## Screening crystals of space group C2/m for a target band gap

Calculations with r2SCAN+rVV10 in the unnamed plane-wave code, one candidate at a time, look for a band gap of 4.1 eV within 0.2 eV among 12 crystals of space group C2/m.

From previous calculations, the candidates have the following mean nearest-neighbour distances:

| candidate | mean nearest-neighbour distance (Å) |
|---|---|
| Lu2Si2O7 | 1.729 |
| NbGaO4 | 1.881 |
| Ba2SiN2Cl2 | 2.360 |
| Li2Nb4O11 | 1.836 |
| Sb4Te3S3 | 2.759 |
| Zn6SeS5 | 2.492 |
| NiSbS3 | 2.343 |
| YNbO4 | 1.967 |
| ZrHfSe4 | 2.673 |
| Ti2MoSe6 | 2.530 |
| SbBr3 | 2.816 |
| PdSiS3 | 2.179 |

The search is guided by earlier results for crystals of space group C2/m: where the mean nearest-neighbour distance is larger, the band gap is mostly smaller.

1. Starting with Ti2MoSe6: band gap 0.0 eV.
2. Below the target, so a smaller mean nearest-neighbour distance is tried next. Lu2Si2O7, at 1.729 Å, gives 5.2 eV.
3. A straight line through the last two results gives a mean nearest-neighbour distance of about 1.898 Å. The nearest candidate left, NbGaO4 with 1.881 Å, gives 4.0 eV.

Match found after three runs: this crystal meets 4.1 eV within tolerance.